From a set of 11 films with (001) faces, a crystal with an ionisation energy of 8.50 eV is sought, with a tolerance of 0.20 eV. The ionisation energy is computed for one candidate at a time using HSE06@PBE in GPAW. Prior to these calculations, all structures were relaxed with PBE. Values of the band gap from earlier calculations are available for each candidate and are shown in the table below.

```
candidate     crystal structure                     film  band gap (eV)
GeSnO4(001)              P2_1/c                    9.9 Å          2.024
NaSb(001)                P2_1/c                   16.7 Å          1.155
BaS(001)              rock salt                   16.1 Å          3.016
Si(001)                 diamond          5.5 Å, H-capped          2.732
HfO2(001)                P2_1/c                   10.6 Å          6.086
RbH(001)              rock salt                    9.0 Å          3.555
RuP4(001)                   P-1                   18.8 Å          1.155
Rb2KI3(001)                   –  11 Å, Rb at the surface          4.801
YNbO4(001)                 P2/c                    8.0 Å          5.604
Na3AsS4(001)            P-42_1c                    7.2 Å          3.304
ZnSb(001)                  Pbca                   12.3 Å          0.680
```

Among films with (001) faces, a larger band gap has mostly been found together with a higher ionisation energy in earlier results, and the search is directed accordingly. The first candidate is ZnSb(001), whose ionisation energy comes out as 4.84 eV. Being below the target, this result points to a crystal with a larger band gap. Rb2KI3(001), whose band gap is 4.801 eV, gives 6.17 eV. As the result is too low, a candidate with a larger band gap is taken next. For HfO2(001) (6.086 eV), the calculation gives 8.43 eV. This crystal meets the criterion, and no further candidates need to be examined.